Which of 10 films that contain tantalum has a density of states near the Fermi level of 0.94 states/eV per atom, within 0.03 states/eV per atom? The density of states near the Fermi level is calculated for one candidate at a time with PBEsol in VASP 6.6.1.

Earlier calculations provide the mean nearest-neighbour distance of every candidate. The table shows them.

| candidate | crystal structure | film | mean nearest-neighbour distance (Å) |
|---|---|---|---|
| TaP4(001) | C2/c | 5.5 Å | 2.26 |
| TaSiAs(100) | P4/nmm | 7.0 Å | 2.56 |
| TaVWSi6(110) | I4mm | 4.5 Å | 2.50 |
| TiTaNbC3(110) | I4mm | 6.6 Å | 2.12 |
| ScTaAlGa(110) | Pmm2 | 9.4 Å | 2.73 |
| Ta3Ru(110) | P4/mmm | 9.0 Å | 2.68 |
| ScTaC2(11-20) | R-3m | 7.9 Å | 2.16 |
| TaRu(11-20) | R-3m | 7.3 Å | 2.63 |
| TaN(10-10) | NiAs type | 12.5 Å | 2.18 |
| Ta3Nb2N5(11-20) | – | 7 Å, Nb at the surface | 2.14 |

Earlier results for films that contain tantalum show that a larger mean nearest-neighbour distance mostly goes with a higher density of states near the Fermi level. This guides the choice among the candidates.

First comes TaN(10-10), with a density of states near the Fermi level of 0.29 states/eV per atom. This is below the target. A candidate with a larger mean nearest-neighbour distance is needed, and Ta3Ru(110) (2.68 Å) is chosen. It gives 0.94 states/eV per atom. This is the crystal that was sought. The search ends.